### Exercise: setting the Fermi velocity of TaCo3 (Cu3Au type) by changing the strain along [111] under uniaxial stress

We want to know at which strain along [111] under uniaxial stress the Fermi velocity of TaCo3 (Cu3Au type) comes to 2.993 ×10⁵ m/s, allowing 0.007 ×10⁵ m/s either way. rMS-RPBEl calculations in VASP 6.6.1 will tell us. You can only run the calculation at the following settings: -3, -1.5, 0, +1.5 and +3 %.

We start at 0 % and get 3.038 ×10⁵ m/s.

Too high so far. Since one run says nothing about the direction, we add a run at +3 %. It gives 2.944 ×10⁵ m/s.

The linear estimate from the last two runs is about +1.4 %. Of the available settings, +1.5 % is nearest. It gives 2.994 ×10⁵ m/s.

That is close enough to the target of 2.993 ×10⁵ m/s, and we stop after three runs.